### Which of the crystals of three elements has the wanted mean nearest-neighbour distance?

Which crystal has a mean nearest-neighbour distance of 2.415 Å, within 0.040 Å? There are 10 crystals of three elements to choose from. We calculate the mean nearest-neighbour distance for one at a time, with vdW-DF-C09 in SIESTA.

Each candidate comes with a known mean atomic mass, shown in the table.

\begin{tabular}{lrr}
\hline
candidate & structure & mean atomic mass (u) \\
\hline
NiRu3Si8 & Pm-3m & 48.88 \\
ZrHf2Se6 & C2/m & 102.45 \\
Al4BP5 & Cm & 27.36 \\
NaNbO3 & R3c & 32.78 \\
Sn3Te2Se & P-3m1 & 115.05 \\
SrZrTe6 & Amm2 & 118.06 \\
HfTiN2 & Pmmn & 63.59 \\
Ca3GeN & Pm-3m & 41.37 \\
TaNbW4 & Cmme & 168.20 \\
SrCo2P2 & I4/mmm & 53.49 \\
\hline
\end{tabular}

Earlier results for crystals of three elements show that those with a higher mean atomic mass mostly have a larger mean nearest-neighbour distance. We use this to choose the next candidate.

First we calculate Sn3Te2Se. This gives 3.100 Å.

We are too high. A crystal with a lower mean atomic mass should help. Al4BP5 has 27.36 u and gives 2.231 Å.

A straight line through the last two results puts the target at a mean atomic mass of about 45.93 u. Of the crystals left, NiRu3Si8 comes nearest, with 48.88 u. It gives 2.361 Å.

The last two results define a straight line. On it, the target falls at a mean atomic mass of about 57.82 u. SrCo2P2 comes closest, with 53.49 u, and gives 2.392 Å.

This crystal is the one we were looking for.